## Finding the strain along [001] under uniaxial stress at which TiPtIr2Si4 (Pm) reaches a target mean nearest-neighbour distance

The mean nearest-neighbour distance of TiPtIr2Si4 (Pm) is to reach 2.427 Å, within 0.001 Å, by a suitable choice of strain along [001] under uniaxial stress. Calculations with PBEsol in VASP find it. We may compute the crystal at -3, -1.5, 0, +1.5 and +3 % and at no other setting.

A first run at 0 % yields 2.425 Å. So far the result is too low, and stretching a crystal usually moves its atoms apart. This points to +1.5 %, which gives 2.427 Å. Close enough to 2.427 Å, within the tolerance. Done.